## Matching a target density of states near the Fermi level within crystals that contain tantalum

Among 9 crystals that contain tantalum, I look for one whose density of states near the Fermi level is 0.393 states/eV per atom within 0.007 states/eV per atom. Each candidate gets its own LDA calculation in SIESTA. For the structures, I used the result of a relaxation with rev-vdW-DF2 done before these runs.

I start from the known mean atomic mass of the candidates, listed here.

| candidate | mean atomic mass (u) |
|---|---|
| TaMoSe4 (P-6m2) | 98.8 |
| TaMoTe2SeS (P3m1) | 107.2 |
| TaFeSe4 (P-6m2) | 92.1 |
| TaCrTe4 (P2/m) | 123.9 |
| TaWTe4 (P-6m2) | 145.9 |
| TaSi4SnC4 (R3m) | 46.0 |
| TaMoS4 (P-6m2) | 67.5 |
| TaMoSeS3 (P3m1) | 75.3 |
| TaMoSe3S (P3m1) | 91.0 |

In earlier results for crystals that contain tantalum, the density of states near the Fermi level was mostly higher when the mean atomic mass was higher. This guides the search.

The first candidate is TaMoSe4, with a density of states near the Fermi level of 0.442 states/eV per atom.

The result is above the target. Next is TaMoSe3S, with a lower mean atomic mass of 91.0 u, which gives 0.443 states/eV per atom.

With TaMoSe3S the result went the wrong way, which shows that the mean atomic mass is not the only factor. I carry on. We need to come down, so we try TaMoSeS3, whose mean atomic mass of 75.3 u is lower. The calculation gives 0.414 states/eV per atom.

Linear estimate from the last two runs: a mean atomic mass of about 63.9 u. Of those left, TaMoS4 (67.5 u) is nearest and gives 0.394 states/eV per atom.

With this crystal the search is complete after four runs.